### Crystals of three elements and the search for a wanted band gap

This section searches 11 crystals of three elements for a band gap of 2.14 eV, with a tolerance of 0.20 eV. We compute the band gap of one candidate after another with r2SCAN in VASP.

Before any calculation, we have the mean atomic mass of every candidate, as follows.

```
candidate                   mean atomic mass (u)
GaAlAs2 (P-4m2)                             61.6
LaAgS2 (R-3m)                               77.7
Ca3MgF8 (Cmmm)                              24.7
HfPdCl3 (cubic perovskite)                  78.3
GaB3As4 (Pmm2)                              50.2
Al7BN8 (P3m1)                               19.5
NaCdBr3 (cubic perovskite)                  75.0
Ga4As3P (I-42m)                             66.8
LaPd3P (I-43m)                              97.8
Ti2TeS (P-6m2)                              63.8
AlGa3P4 (Cm)                                45.0
```

The choice of the next candidate follows a trend seen in earlier results for crystals of three elements: a higher mean atomic mass mostly comes with a smaller band gap.

The search starts with GaAlAs2. Its band gap is 1.46 eV.

Since the result falls short of the target, the next candidate has a lower mean atomic mass. We take AlGa3P4 (45.0 u) and find 1.91 eV.

This result is too low, so we turn to a crystal with a lower mean atomic mass: Ca3MgF8, whose mean atomic mass is 24.7 u. It gives 7.44 eV.

This search does not reach its target of 2.14 eV. After three runs, the results and the guiding rule confine the mean atomic mass of the wanted crystal to values between 24.7 u and 45.0 u, a range that no untried candidate occupies. The value nearest to it is 1.91 eV, obtained for AlGa3P4.